Screening crystals of three elements for a target degree of spin polarisation near the Fermi level

To find a crystal among 8 crystals of three elements whose degree of spin polarisation near the Fermi level equals 45.39 % within 1.00 %, we calculated the degree of spin polarisation near the Fermi level candidate by candidate using rSCAN in VASP 6.6.1. Prior to these calculations, the crystal structures were relaxed with LDA. The table below gives the known mean atomic mass for every candidate.

| candidate | mean atomic mass (u) |
|---|---|
| MnGa2Co (Heusler) | 63.33 |
| Fe2Co2Pd (I4mm) | 67.20 |
| FeHO2 (Pmn2_1) | 22.21 |
| MnCrGa2 (Heusler) | 61.59 |
| CoNi2Cu (Cmmm) | 59.97 |
| Fe2Co2Ni (I4mm) | 57.65 |
| Fe2Co2Pt (I4mm) | 84.93 |
| TiTaO4 (P-4m2) | 48.80 |

Earlier results for crystals of three elements show that those with a higher mean atomic mass mostly have a lower degree of spin polarisation near the Fermi level, and this trend guided the choice among the candidates.

For the first candidate, Fe2Co2Ni, we obtain a degree of spin polarisation near the Fermi level of 63.95 %. This is above the target, so we turned to a crystal with a higher mean atomic mass, namely Fe2Co2Pd (67.20 u), which gives 50.97 %. As the value lies above the target, the search continued with Fe2Co2Pt, which has a higher mean atomic mass of 84.93 u and gives 45.63 %. The crystal thus meets the target of 45.39 % within the tolerance and is the one the search was aimed at.